Biaxial strain in the (111) plane as a control on the in-plane stress of Si3N4 (I-43d)

The task is to find the biaxial strain in the (111) plane at which the in-plane stress of Si3N4 (I-43d) reaches 9.71 GPa, within 1.00 GPa, using PET-OMAD-S calculations in UPET 0.3.1. Runs are possible at -2.4, -1.2, +1.2 and +2.4 % only, so the answer has to be one of these settings.

At +2.4 %, the first run yields 13.11 GPa.

With the value too high, the choice of the next setting follows from the fact that more stretching needs more tensile stress. It is -1.2 %, with a result of -7.34 GPa.

The target lies between the results at -1.2 % and +2.4 %, so the next run is at +1.2 %, between them. It gives 6.72 GPa.

The search ends without a match. Settings +1.2 % and +2.4 % are neighbours and their results bracket 9.71 GPa, yet both fall outside the tolerance. Of the two, +1.2 % comes closest at 6.72 GPa. Linear interpolation puts the target at about +1.8 %.